### Biaxial strain in the (100) plane as a control parameter for the density of Co3NiSi8 (C2/m)

This section describes a search for the biaxial strain in the (100) plane that brings the density of Co3NiSi8 (C2/m) to 4.866 g/cm³, with a tolerance of 0.010 g/cm³. All runs use PBEsol in the unnamed code. Runs are possible at the following settings only: -1.5, 0, +1.5 and +3 %.

The initial setting is 0 %, for which the calculation gives 5.070 g/cm³.
The next setting is +1.5 %, since the value so far is too high and stretching a crystal usually lowers its density. The run with +1.5 % returns 4.970 g/cm³.
A linear estimate places the target at about +3.1 %. Since +3 % is the nearest setting available, the next run is made there, with a result of 4.869 g/cm³.
The target is thereby met within the tolerance, so no further runs are made.